## Searching crystals that contain aluminium for a target mean nearest-neighbour distance

We look for a crystal with a mean nearest-neighbour distance of 2.4997 Å, give or take 0.0200 Å, among 12 crystals that contain aluminium. The mean nearest-neighbour distance is computed for one candidate after another, with PET-OMat-S in UPET 0.3.1.

Below is the mean atomic mass for all candidates, known before the search starts.

```
candidate   structure  mean atomic mass (u)
V8Al2C3N3        P3m1                  33.7
AlCo6P4         P-6m2                  45.9
Sc2AlN3        I4/mmm                  26.5
AlSb           P4/mmm                  74.4
VAlO4          P6_3mc                  23.7
La2AlRuO6        I4/m                  50.2
AlB3As4          Amm2                  44.9
Al6CoNi4Pt     P4/mmm                  54.2
YAlIn2N4           Pm                  50.2
Mn2AlCo4Ge     P4/nmm                  55.7
AlCo6W          P-6m2                  70.6
ZrHfAl2N4        P2/m                  47.5
```

In earlier results for crystals that contain aluminium, the ones whose mean atomic mass is higher mostly have a mean nearest-neighbour distance that is larger, so the mean atomic mass is a useful guide here.

Our first calculation is for Sc2AlN3 and gives 2.1000 Å. Too low a value calls for a higher mean atomic mass. The candidate La2AlRuO6, with 50.2 u, is calculated next and gives 2.0356 Å. The step to La2AlRuO6 went against expectations and away from the target. The mean atomic mass alone does not decide the outcome, and we continue from here. Since the last result is too low, tried AlSb (a higher mean atomic mass, 74.4 u) and got 2.7714 Å. The linear estimate from the last two results is a mean atomic mass of about 65.5 u. We take AlCo6W, at 70.6 u the nearest one left, and get 2.4933 Å. With that, the crystal we were after is found, after four runs.